# Setting the maximum zone-centre phonon frequency without LO shift of Pt3Rh (Cu3Au type) by adjusting the biaxial strain in the (001) plane

The target is a maximum zone-centre phonon frequency without LO shift of 215 cm⁻¹ for Pt3Rh (Cu3Au type), with a tolerance of 1 cm⁻¹, and the setting to be varied is the biaxial strain in the (001) plane. The calculations are done with PBEsol in SIESTA. It should be kept in mind that the runs are restricted to the settings -1.2, 0, +1.2 and +2.4 %.

The initial run is made at +2.4 % and gives 208 cm⁻¹. The search began at one of the two extreme settings, and the value obtained there was too low. This leaves only the settings on a single side as options, and 0 % was run next. It gave 213 cm⁻¹. A linear estimate from the last two points puts the target at roughly -1.0 %. The next run is therefore made at -1.2 %, the nearest available setting, and gives 219 cm⁻¹. The closest result is that of 0 %, with 213 cm⁻¹. It belongs to one of the two neighbouring settings -1.2 % and 0 %, whose results enclose the target of 215 cm⁻¹ without either falling within the tolerance. A straight line between them reaches the target at about -0.4 %.